This entry determines the biaxial strain in the (100) plane at which ZrSnSe2S2 (Cm) attains a mean nearest-neighbour distance of 2.5881 Å, within a tolerance of 0.0010 Å. The calculations use PBE+D3(BJ) and were run in GPAW 26.7.0. Only the settings -2.4, -1.2, 0, +1.2 and +2.4 % are accessible to calculation.

At 0 %, the starting point, the result is 2.6027 Å.

At this stage the result is too high. It is known that stretching a crystal usually moves its atoms apart, and the search therefore moves to -2.4 %, where the value is 2.5882 Å.

It agrees with the target of 2.5881 Å within the tolerance, which concludes the search.